The task is to find which of 13 crystals that contain zinc has a transverse speed of sound of 2.6 km/s, within 0.1 km/s. We calculate the transverse speed of sound one candidate at a time with LDA in CP2K. For each candidate, the volume per atom is known from earlier calculations and appears in the following table.

| candidate | structure | volume per atom (Å³) |
|---|---|---|
| ZnCd4Se2S3 | Imm2 | 24.3 |
| ZnPbP2 | I-42d | 22.6 |
| Sc2ZnCd | Heusler | 19.0 |
| ZnHgS2 | P3m1 | 21.5 |
| ZnTe | zinc blende | 27.3 |
| ZnP4 | P2_1/c | 17.5 |
| ZnCdSe2 | P3m1 | 24.6 |
| ZnSnTeSe | Pm | 27.3 |
| MnZn3 | Cu3Au type | 12.6 |
| ZnHgSe2 | P6_3mc | 24.8 |
| ZnSe | zinc blende | 21.8 |
| ZnGeTe2 | R-3m | 23.7 |
| ZnCdTe2 | P3m1 | 30.4 |

For crystals that contain zinc, earlier results link a larger volume per atom to a lower transverse speed of sound in most cases, and the search follows this trend.

The first candidate is ZnHgS2, with a transverse speed of sound of 1.9 km/s.

The value undershoots, so we select MnZn3, whose volume per atom of 12.6 Å³ is smaller. This gives 2.8 km/s.

That is too high, so the next candidate has a larger volume per atom: ZnP4, at 17.5 Å³. It gives 3.3 km/s.

Against expectation, ZnP4 shifts the result away from the target. We conclude that volume per atom alone does not control it and continue. To bring the value down, we pick a crystal with a larger volume per atom, Sc2ZnCd at 19.0 Å³. It gives 2.6 km/s.

The result lies within the tolerance, so this is the crystal we look for, found after four runs.